### Finding the biaxial strain in the (0001) plane at which GaAlSb2 (R3m) reaches a chosen mean nearest-neighbour distance

Using UPET 0.3.1 with PET-MAD-S 1.6, several runs were made to find the biaxial strain in the (0001) plane at which GaAlSb2 (R3m) has a mean nearest-neighbour distance of 2.6654 Å, allowing a difference of 0.0010 Å. Calculations can only be carried out at the following settings: -1, 0, +1 and +2 %.

The first run, at +2 %, gives 2.6717 Å. Because stretching a crystal usually moves its atoms apart, and the value at this point is too high, it makes sense to move to 0 %. This run gave 2.6661 Å. With this value inside the tolerance, the search is finished.